Target: a volume per atom of 12.05 Å³ for BN (P-6m2), with a tolerance of 0.20 Å³. The setting to vary is the share of B replaced by Ga, and the calculations use rev-vdW-DF2 in Quantum ESPRESSO 7.5. Only the settings 0, 33.3, 66.7, 83.3 and 100 % are available, so the search is limited to these values.

At 100 %, the first result is 13.68 Å³. The value from the first run, made at the extreme setting, is too high. With only one direction left, we take 66.7 % next. The result is 11.94 Å³.

This meets the target of 12.05 Å³ within the tolerance. The search is complete. The runs, interpolated, would give exactly 12.05 Å³ at about 68.8 %.